Finding a crystal with a given formation energy among crystals that contain selenium

We searched 13 crystals that contain selenium for one with a formation energy of -0.4240 eV/atom, within 0.0400 eV/atom. Each candidate was calculated in turn with MACE-MPA-0 in MACE. The mean atomic mass of each candidate is known and given in the table.

\begin{tabular}{lrr}
\hline
candidate & structure & mean atomic mass (u) \\
\hline
RbK3Te4Se & Ima2 & 88 \\
CdCu2SnSe3S & Cm & 78 \\
RbNaSe & Cmcm & 62 \\
ZrHf2TiSe8 & C222 & 94 \\
SnPbSeS & R3m & 109 \\
Ge2Sn2Te3Se & Cm & 106 \\
NaLaTi2Se6 & Amm2 & 73 \\
Rh3IrSb4Se4 & R3 & 109 \\
Na4SeO5 & P-1 & 25 \\
Sr4Te3Se & Pm-3m & 102 \\
MgZn2Te2Se & Cm & 82 \\
Mg5Se2S3 & R3m & 38 \\
SnPbTeSe & P4/nmm & 133 \\
\hline
\end{tabular}

The choice of candidates followed a trend from earlier results for crystals that contain selenium. In these, the mean atomic mass and the formation energy mostly rise together.

1. MgZn2Te2Se was calculated first. It gives -0.6933 eV/atom.
2. The result falls short of the target. Sr4Te3Se, with its higher mean atomic mass of 102 u, gives -1.8213 eV/atom.
3. For Sr4Te3Se, the value went the wrong way. The mean atomic mass alone does not decide the result. To raise the result, we chose SnPbTeSe, whose mean atomic mass is higher (133 u). This gives -0.4331 eV/atom.

SnPbTeSe gives -0.4331 eV/atom, which meets the target of -0.4240 eV/atom. In total we made three runs.